Out of 11 crystals that contain gallium, which one has a band gap of 0.42 eV (within 0.04 eV)? To find out, we calculated the band gap for the candidates one after the other, using PBEsol in FLEUR. To guide the search, the table shows the known mean atomic mass of each candidate.

<table>
<tr><th>candidate</th><th>structure</th><th>mean atomic mass (u)</th></tr>
<tr><td>GaCu2Ir</td><td>Heusler</td><td>97</td></tr>
<tr><td>Na2GaCoO4</td><td>C2/m</td><td>30</td></tr>
<tr><td>GaInO3</td><td>R3m</td><td>47</td></tr>
<tr><td>Ga2InN3</td><td>C2/m</td><td>49</td></tr>
<tr><td>MnGa2O4</td><td>spinel</td><td>37</td></tr>
<tr><td>AlGaPdPt</td><td>P4mm</td><td>100</td></tr>
<tr><td>GaIn2P3</td><td>Imm2</td><td>65</td></tr>
<tr><td>AlGaNi6</td><td>P4/mmm</td><td>56</td></tr>
<tr><td>GaCuRu</td><td>I4mm</td><td>78</td></tr>
<tr><td>ErGa2</td><td>P6/mmm</td><td>102</td></tr>
<tr><td>Al3GaSb2As2</td><td>Pm</td><td>68</td></tr>
</table>

For crystals that contain gallium, a higher mean atomic mass usually goes along with a smaller band gap, based on earlier results. This helped us choose the next candidate.

For AlGaNi6, our first candidate, we get a band gap of 0.00 eV.

The value is below the target, so we picked Na2GaCoO4, which has a lower mean atomic mass (30 u). Its result is 1.08 eV.

The linear estimate from the last two results is a mean atomic mass of about 46 u. We chose GaInO3, the nearest of those left at 47 u, and got 0.40 eV.

That is close enough, so this is the one.